**Screening films that contain silicon for a wanted ionisation energy**

We are looking for a crystal among 13 films that contain silicon with an ionisation energy of 9.81 eV, give or take 0.20 eV. Each candidate is calculated in turn with HSE06 in VASP. All geometries were relaxed with PBEsol beforehand. For each candidate, the band gap is already known from earlier calculations:

```
candidate          crystal structure                              film  band gap (eV)
SiGeO4(010)                     Cmmm                            12.3 Å           3.94
Si3Ge2(110)                     C2/m                   7.7 Å, H-capped           2.19
Si2Ge3Sn(100)                  I-4m2                   4.1 Å, H-capped           2.20
ZrSiC2(11-20)                    R3m                             9.9 Å           1.46
SiGe5C6(10-10)                  P31m                             9.5 Å           0.87
SiGe5(100)                      Imm2                   4.0 Å, H-capped           2.79
Cd2Si2AsP3(11-20)                  –            8 Å, As at the surface           1.08
SiO2(0001)                    P3_221                             7.3 Å           5.36
Si4GeSn(010)                      Cm                   8.0 Å, H-capped           1.91
Si5Ge(100)                      Imm2                   5.8 Å, H-capped           2.22
SiGe2F(001)                        –  10 Å, H-capped, F at the surface           1.40
SiGeN2O(001)                    P2_1                            19.2 Å           4.28
SiGe3(10-10)                  P6_3mc                  10.3 Å, H-capped           1.50
```

In earlier results for films that contain silicon, the crystals with a higher ionisation energy were mostly the ones with a larger band gap, so we use the band gap to guide the search.

1. Our first calculation is for SiGeN2O(001). The result is 7.43 eV.
2. To bring the value up, we choose a crystal with a larger band gap, namely SiO2(0001) (5.36 eV). The result is 9.69 eV.

So this crystal matches within the tolerance, and the search stops here.